Step by step: choosing the biaxial strain in the (001) plane for a wanted in-plane stress in Zr2NiPtSi4 (Pm)

Our goal was an in-plane stress of -4.585 GPa, within 0.400 GPa, for Zr2NiPtSi4 (Pm). The question was which biaxial strain in the (001) plane gave this, and we found out by calculation with PBE in VASP. We could only run calculations at -2, -1, +1 and +2 %, so we limited the search to these settings.

As a starting point we chose +1 %. The result was 2.151 GPa.

We were too high at this stage. Since more stretching needs more tensile stress, we moved to -1 %, on the side that should correct this. That run gave -2.249 GPa.

A linear estimate from the last two runs put the target near -2.1 %. We used -2 %, the closest setting we could take, and obtained -4.542 GPa.

Since this was close enough to the target of -4.585 GPa, no further runs were needed.

Here are all of the runs from this walkthrough, listed in the order they were made.

```
strain (%)  in-plane stress (GPa)
1                           2.151
-1                         -2.249
-2                         -4.542
```